**Determination of the thickness of a film with (110) faces at which LiMgSn (half-Heusler) attains a target density of states near the Fermi level**

The aim is to find the thickness of a film with (110) faces at which the density of states near the Fermi level of LiMgSn (half-Heusler) equals 0.43 states/eV per atom to within 0.02 states/eV per atom. Calculations were performed with PBEsol in VASP 6.6.1. Within this data set, the setting takes the values 4.5, 6.7, 9 and 11.2 Å only.

Starting at 6.7 Å, the calculation gives 0.64 states/eV per atom. This is above the target. A single run does not show which direction to take, so a second run was made at 9 Å, giving 0.57 states/eV per atom. Moving on in the same direction to 11.2 Å gives 0.42 states/eV per atom. The result agrees with the target of 0.43 states/eV per atom within the tolerance, so no further runs were made.